Search over biaxial strain in the (0001) plane for a wanted density of states near the Fermi level of Dy (hcp)

The question was at which biaxial strain in the (0001) plane the density of states near the Fermi level of Dy (hcp) reaches 5.244 states/eV per atom, within 0.007 states/eV per atom. It was answered by calculations with RPBE in Elk 10.4.9. The crystal structures had been relaxed with LDA before these calculations were made. The answer has to be looked for among -1, -0.5, 0, +0.5 and +1 %, since runs are possible at these settings only.

The first run, at -1 %, gave 5.169 states/eV per atom. Since the first run already used an extreme setting and its value came out too low, the search could only continue in one direction. The next run was made at 0 %, which gave 5.239 states/eV per atom. This lies within the tolerance, and the search was stopped after two runs.